The task is to find the biaxial strain in its plane that brings the electron affinity of Bi2Te3 (single layer) to 3.835 eV, within 0.020 eV. Each run is a calculation with PBE0@PBE in GPAW. Before these calculations, all structures had been relaxed with PBEsol. The calculations are limited to the settings -1, -0.5, 0, +0.5 and +1 %.

At 0 %, the calculation gives 3.924 eV. That is too high. A single point does not show the trend. A run at +0.5 % gives 4.010 eV. From the last two points, a straight line predicts the target at roughly −0.52 %. We choose −0.5 %, which is closest. The result is 3.840 eV. This is within the tolerance. The search ends here.

The next table summarizes the runs described so far. They are listed in the order in which they were carried out.

```
strain (%)  electron affinity (eV)
0                            3.924
0.5                          4.010
−0.5                         3.840
```